**Search among crystals that contain scandium for a given effective hole mass**

We screen 12 crystals that contain scandium for an effective hole mass of 0.60 mₑ, within 0.01 mₑ, calculating one candidate after another with revPBE in SIESTA 5.4.2. The calculations use structures relaxed with PBEsol.

The band gap of each candidate is known from earlier calculations:

<table>
<tr><th>candidate</th><th>band gap (eV)</th></tr>
<tr><td>Y2Sc2GaN5 (Cm)</td><td>0.712</td></tr>
<tr><td>ScInSiGeO7 (P1)</td><td>3.469</td></tr>
<tr><td>Sc2GaIn2N5 (R3m)</td><td>1.062</td></tr>
<tr><td>Sc3In2N5 (I4/mmm)</td><td>0.511</td></tr>
<tr><td>YSc2AlN4 (Cm)</td><td>0.393</td></tr>
<tr><td>YSc2AlN4 (I-4m2)</td><td>0.412</td></tr>
<tr><td>YSc4In3N8 (Pm)</td><td>1.209</td></tr>
<tr><td>Sc2AlIn2N5 (R3m)</td><td>1.042</td></tr>
<tr><td>Sc2In2BN5 (R3m)</td><td>0.939</td></tr>
<tr><td>Sc2AgAuO4 (P-6m2)</td><td>1.686</td></tr>
<tr><td>Y2Sc2AlN5 (Cm)</td><td>0.459</td></tr>
<tr><td>LaYSc2O6 (P4/mmm)</td><td>2.629</td></tr>
</table>

Earlier results for crystals that contain scandium show that those with a larger band gap mostly have a larger effective hole mass, which guides the choice. The first candidate is Sc3In2N5, with an effective hole mass of 0.55 mₑ. Since the value falls short of the target, Y2Sc2GaN5 follows, with a larger band gap (0.712 eV) and a result of 0.61 mₑ. The result meets the target of 0.60 mₑ within tolerance, and the search ends with this crystal after two runs.